### How to screen crystals that contain titanium for a target Young's modulus

Using PET-OMAD-S in UPET 0.3.1, we will calculate the Young's modulus of 12 crystals that contain titanium one by one until we find one at 155 GPa, allowing a deviation of 10 GPa. Here is the formation energy of every candidate, taken from earlier calculations:

\begin{tabular}{lrr}
\hline
candidate & structure & formation energy (eV/atom) \\
\hline
TiTaAl8 & P2/m & -0.088 \\
TiAl2Ru3 & P4/mmm & -0.706 \\
Ti3NbAl4 & P4/mmm & -0.386 \\
Ti2CdPb & Pmmm & 0.005 \\
Ti2WCN2 & Imm2 & -1.168 \\
TiNbMo4 & P2/m & -0.110 \\
TiNbSi4 & Amm2 & -0.609 \\
Ti4Al3Cu & I4/mmm & -0.314 \\
Ti3Al6CuPt2 & Imm2 & -0.600 \\
TiS & WC type & -1.659 \\
HfTi3CN3 & R3m & -1.714 \\
TiW3C2N2 & P3m1 & -0.598 \\
\hline
\end{tabular}

What do earlier results for crystals that contain titanium tell us? Mostly, a higher formation energy goes together with a lower Young's modulus, and we will let this guide the choice. To start, we calculate TiAl2Ru3 and obtain 260 GPa. The value lies above the target. A crystal with a higher formation energy is therefore next: Ti4Al3Cu, whose formation energy is -0.314 eV/atom. It gives 141 GPa. Next, we draw a straight line through the last two results. It meets the target near a formation energy of -0.360 eV/atom, so we take Ti3NbAl4, the closest remaining candidate at -0.386 eV/atom, and get 163 GPa. This crystal matches the target, which ends the search after three runs.